Here 13 crystals that contain cadmium are screened for a minimum direct gap of 1.46 eV, with a tolerance of 0.05 eV, by calculating one candidate after the other with PBE0 in PySCF 2.15.1. These calculations start from structures that had already been relaxed with PBE. Each candidate comes with a known mean atomic mass, listed here.

| candidate | mean atomic mass (u) |
|---|---|
| Cd2HgSeS2 (P3m1) | 94.75 |
| Cd2Hg2SeS3 (P3m1) | 100.14 |
| CdTe (wurtzite) | 120.00 |
| BaCd2P2 (P-3m1) | 84.82 |
| In2CdSe4 (I-4) | 93.99 |
| CdGePN (P3m1) | 57.51 |
| ZnCdSeS (P3m1) | 72.21 |
| CdS (zinc blende) | 72.23 |
| CdTe (zinc blende) | 120.00 |
| CdS (wurtzite) | 72.23 |
| CdS (rock salt) | 72.23 |
| Cd2TeSe (P3m1) | 107.85 |
| ZnCd2SeS2 (P3m1) | 72.22 |

The choice of candidates is guided by earlier results for crystals that contain cadmium, in which a higher mean atomic mass has mostly gone together with a smaller minimum direct gap.

Starting with ZnCd2SeS2, the calculation gives 2.11 eV. Being too high, this calls for a candidate with a mean atomic mass that is higher. Cd2HgSeS2, at 94.75 u, gives 1.47 eV. Since this meets the target value 1.46 eV, the search is finished.